Searching crystals of space group Im-3m for a wanted maximum zone-centre phonon frequency without LO shift

Question: which of 9 crystals of space group Im-3m reaches a maximum zone-centre phonon frequency without LO shift of 121.84 cm⁻¹, to within 9.00 cm⁻¹? Candidates are run one after another with PBEsol in VASP.

Here is the bulk modulus for each candidate, taken from earlier calculations.

```
candidate  bulk modulus (GPa)
In4Pt                    70.0
Al3Ni4Sn                166.7
Cs3RbF4                  32.2
Cs4ZnCl6                 12.3
Cs3RbI4                  13.0
TiAl3Ni4                174.7
Cs3RbCl4                 19.0
Cs4Br3Cl                 16.4
Cs3RbBr4                 16.0
```

Since earlier results for crystals of space group Im-3m show a higher bulk modulus mostly going with a higher maximum zone-centre phonon frequency without LO shift, the search follows that pattern when choosing candidates.

We start with Cs3RbBr4, which gives 86.89 cm⁻¹. That is too low, so next comes a crystal with a higher bulk modulus: Cs3RbF4, at 32.2 GPa. It gives 146.51 cm⁻¹. The last two results, joined by a straight line, point to a bulk modulus near 25.5 GPa. Of the remaining crystals, Cs3RbCl4 fits best (19.0 GPa). Its result is 125.12 cm⁻¹. That matches the target of 121.84 cm⁻¹, so the search ends here.